## The mean nearest-neighbour distance of SiSnC2 (P6_3mc) as a function of the thickness of a film with (10-10) faces

Using MACE 0.3.16 with MACE-MPA-0+D3(BJ), runs at several settings were made to find the thickness of a film with (10-10) faces at which the mean nearest-neighbour distance of SiSnC2 (P6_3mc) is 1.8990 Å, within 0.0020 Å. Only the settings 5.8, 8.7, 11.6 and 14.5 Å were available for the runs.

The search begins at 8.7 Å, where the result is 1.9295 Å. The result is above the target, but with only one run it is not clear in which direction to change the setting, so I ran a second calculation at 5.8 Å, giving 1.9002 Å. As this falls within the allowed deviation from 1.8990 Å, the search stopped here, having taken two runs in total.